For PbBi2Te4 (I-4m2), the density should come to 7.5 g/cm³, within 0.1 g/cm³, and the task is to find the pressure that does this. Calculations are made with PBE in the unnamed code. The setup allows runs at 0, 1.5, 3 and 6 GPa, with no settings in between or beyond these.

The run at 0 GPa comes out at 7.2 g/cm³. So far the result is too low. It is known that pressure raises the density. That points to 3 GPa as the next setting, and it gives 7.8 g/cm³. The straight line through the two latest points crosses the target at roughly 1.5 GPa. At 1.5 GPa, the nearest setting, the value is 7.5 g/cm³. With this result inside the tolerance, the search is complete after three runs.